Calculations with PBE in VASP are run on 14 crystals of four elements in turn. The aim is a mean nearest-neighbour distance of 1.9814 Å. The tolerance is 0.0300 Å.

The table below gives the known mean atomic mass of each candidate.

```
candidate	mean atomic mass (u)
Ga2In2AsP3 (Pm)	67.12
Ta2WCN2 (Amm2)	97.63
Zn2Ge2Te3Se (P4/mmm)	92.22
Ti2SnPbO6 (R-3)	51.76
ZnPb2TeSe2 (Immm)	127.55
YAlInN3 (I4mm)	45.45
KLaZr2O6 (I-42m)	45.64
HfTi2Si3C6 (P31m)	35.88
ZrHfTi2O8 (Imm2)	41.12
YSc6InN8 (Cmmm)	36.59
ZrZnB2O6 (R-3)	27.42
Al2In3SbAs4 (R3m)	81.99
Sr2TaSnO6 (C2/m)	57.09
La2YTiO6 (P3m1)	51.06
```

In earlier results for crystals of four elements, the mean atomic mass and the mean nearest-neighbour distance mostly rise together. Candidates with a higher mean atomic mass are therefore expected to have a larger mean nearest-neighbour distance. This guides the choice.

Candidate one is KLaZr2O6. It yields 2.2157 Å. Since the value is too high, the next crystal needs a lower mean atomic mass. ZrZnB2O6 has a mean atomic mass of 27.42 u. Its calculated value is 1.5394 Å. A linear estimate from the last two results points to a mean atomic mass of about 39.33 u. The closest remaining candidate is ZrHfTi2O8, with 41.12 u. Its result is 1.9832 Å. This value, 1.9832 Å for ZrHfTi2O8, lies within the tolerance. The search is complete after three runs.